To find which of 9 crystals that contain iron reaches a Young's modulus of 315.4 GPa within 8.0 GPa, calculations with PBE in GPAW are made candidate by candidate. Values of the formation energy for all candidates are available from earlier calculations and appear below.

| candidate | formation energy (eV/atom) |
|---|---|
| FeSe2 (Pnnm) | -0.357 |
| Fe3Ge (Cu3Au type) | -0.095 |
| AlFe2Mo (Heusler) | -0.176 |
| FeSi2 (P4/mmm) | -0.359 |
| NbAlFe2 (Heusler) | -0.397 |
| Fe3Sn (Fm-3m) | 0.076 |
| GaFe3 (Cu3Au type) | -0.128 |
| FeCu3 (Cu3Au type) | 0.219 |
| Fe3Si (Fm-3m) | -0.301 |

The choice is guided by earlier results for crystals that contain iron: in these, a higher formation energy mostly comes with a lower Young's modulus.

1. The search starts with AlFe2Mo, which gives 164.8 GPa.
2. The value falls short, so the choice falls on a lower formation energy: NbAlFe2 (-0.397 eV/atom) yields 320.3 GPa.

Since this is within the tolerance of the target value, this crystal is the one that was looked for, found after two runs.